The goal here is to find, among 9 crystals of space group R-3, one with a band gap of 4.2 eV, within 0.2 eV. Candidates were calculated one after another with MS2 in GPAW 26.7.0. Structures were relaxed with PBE first, and the properties were then calculated on those fixed structures with a different method.

For each candidate the mean atomic mass is already known. It is listed here.

```
candidate  mean atomic mass (u)
TaAg2SbO6                  61.4
W6Mo                      171.3
Al2O3                      20.4
AlGaF6                     26.3
ScAlCl6                    35.6
AgMo6S8                    62.7
Mo6PbS8                    69.3
GaInO3                     46.5
LiNbO3                     29.6
```

Earlier data on crystals of space group R-3 point the way here. Those with a higher mean atomic mass mostly show a smaller band gap. Starting with AlGaF6, the calculated band gap is 6.1 eV. Too high, so we looked for a higher mean atomic mass. The choice is TaAg2SbO6, whose mean atomic mass is 61.4 u, and the result is 1.7 eV. A straight line through the last two results puts the target at a mean atomic mass of about 41.5 u. Of the crystals left, GaInO3 comes nearest (46.5 u), and it gives 1.6 eV. Here GaInO3 moved the result away from the target, against expectation from the rule of thumb. The mean atomic mass alone does not settle it, and we go on. Since the value is too low, the next candidate should have a lower mean atomic mass. That is LiNbO3, at 29.6 u, and it yields 4.2 eV. That settles it. This crystal is the one looked for, after four runs in total.